Mo (bcc): finding the pressure that gives a chosen mean nearest-neighbour distance

Using AM05 in VASP, I searched for the pressure that brings the mean nearest-neighbour distance of Mo (bcc) to 2.663 Å, within 0.002 Å. The settings are limited to 0, 5, 10 and 15 GPa, so any run has to use one of them.

My first run was at 0 GPa. It gave 2.705 Å. The current value is too high. Pressure usually brings the atoms closer together, so I chose 10 GPa as the next setting. It gave 2.675 Å. A linear estimate from the last two runs points to about 14.0 GPa. I used 15 GPa, the closest available setting, and it gave 2.662 Å. Since this lies within the tolerance, no further runs were needed. The search took three runs in total.